Task: find which of 11 crystals of space group Pm has a formation energy of -0.2030 eV/atom, within 0.0300 eV/atom. Formation energy is calculated one candidate at a time with PBE+D3(BJ) in GPAW.

Known mean atomic mass for all candidates is listed below.

```
candidate       mean atomic mass (u)
Mo4Te3S5                          77
ScNbP2I2                          76
Pt2TeSeS2                        110
Bi2Sb2Te5Se                      138
PtSn3Se3S5                        79
TaReMo2Te4S4                     100
GaInBi4Sb2Te12                   140
ReMoSe2S2                         84
W4As3Te2I3                       133
Ta2Re2Se3S5                       94
NbW3Se3S5                         87
```

In earlier results for crystals of space group Pm, the mean atomic mass and the formation energy mostly rise together. A candidate with a higher mean atomic mass is therefore expected to have a higher formation energy.

1. First run: NbW3Se3S5, giving -0.8639 eV/atom.
2. The result is below target. Next is GaInBi4Sb2Te12, with a higher mean atomic mass of 140 u, giving -0.1867 eV/atom.

This is close enough to -0.2030 eV/atom. The crystal sought has been found after two runs.